## Finding the right pressure for the band gap of AlBN2 (Pmma)

The goal is to find the pressure at which the band gap of AlBN2 (Pmma) comes to 2.239 eV, give or take 0.004 eV. The tool for this is LDA, run in GPAW. These calculations start from structures relaxed with rev-vdW-DF2. Runs were possible at a fixed set of values, namely 0, 1.5, 3 and 4.5 GPa.

A first run at 1.5 GPa returns 2.286 eV. The result lies above the target. A second run, at 0 GPa, is needed to find the direction. It yields 2.329 eV. Following a straight line through the last two points leads to about 3.1 GPa. The nearest setting on offer is 3 GPa, and it yields 2.258 eV. A linear estimate from the last two runs puts the target near 3.8 GPa. We run at 4.5 GPa, the nearest setting. The result is 2.240 eV. That is within the tolerance, so the search ends here.

All of the calculations described so far appear below. They are listed in the order they were run.

| pressure (GPa) | band gap (eV) |
|---|---|
| 1.5 | 2.286 |
| 0 | 2.329 |
| 3 | 2.258 |
| 4.5 | 2.240 |